Our task is to find, among 10 crystals with the zinc-blende structure, a crystal whose maximum zone-centre phonon frequency without LO shift is 222 cm⁻¹, within 10 cm⁻¹. Each candidate is calculated in turn with MACE-MPA-0+D3(BJ), using MACE.

Below is the bulk modulus of each candidate, taken from earlier calculations.

| candidate | bulk modulus (GPa) |
|---|---|
| AlSb | 61.75 |
| InSb | 44.87 |
| GaP | 82.90 |
| BSb | 140.08 |
| ZnSe | 65.18 |
| InP | 72.11 |
| GaSb | 54.28 |
| BAs | 185.17 |
| CdS | 56.80 |
| CdSe | 43.76 |

For crystals with the zinc-blende structure, earlier results suggest that bulk modulus and maximum zone-centre phonon frequency without LO shift mostly rise together. A candidate with a higher bulk modulus is therefore likely to have a higher maximum zone-centre phonon frequency without LO shift, and we choose accordingly. First we calculate GaSb and find 210 cm⁻¹. Too low, then, and so the next candidate should have a higher bulk modulus. We take CdS (56.80 GPa) and find 224 cm⁻¹. This value is within the tolerance, so this crystal is the one we wanted.